# The share of Ru replaced by Ir at which Ru (hcp) reaches a target lattice parameter c

The question here is which share of Ru replaced by Ir gives Ru (hcp) a lattice parameter c of 4.2832 Å, within 0.0080 Å. We calculate the lattice parameter c with vdW-DF-C09, using SIESTA. Our runs are limited to the settings 0, 25, 50, 75 and 100 %.

We start at 100 % and obtain 4.4249 Å. I start at one end of the range, and the result is too high. This leaves settings on one side only. With 75 %, the value becomes 4.3630 Å. We fit a straight line to the last two runs and find the target at roughly 43 %. Running at 50 %, the nearest available setting, gives 4.3148 Å. The last two runs suggest, by a straight line, that the target lies at about 34 %. We therefore run at 25 %, the closest available choice, and get 4.2842 Å. This meets the target of 4.2832 Å within the tolerance, and the search finishes after four runs.